Setting the band gap of AlAs (zinc blende) by adjusting the strain along [110] under uniaxial stress

At what strain along [110] under uniaxial stress does AlAs (zinc blende) get a band gap of 1.03 eV, within 0.02 eV? Calculations with LDA in Elk answer that. Structures came from an earlier relaxation with PBEsol. Keep in mind that calculations could only be done for -3.6, -2.4, -1.2 and 0 %.

At 0 %, the first calculation comes out at 1.37 eV. With the first run at the end of the range already too high, the search could only move one way. Running -2.4 % gave 1.16 eV.

The last two results, joined by a straight line, hit the target at roughly -3.9 %. So next is -3.6 %, giving 1.04 eV. Close enough: the result is within tolerance, and three runs were needed in total.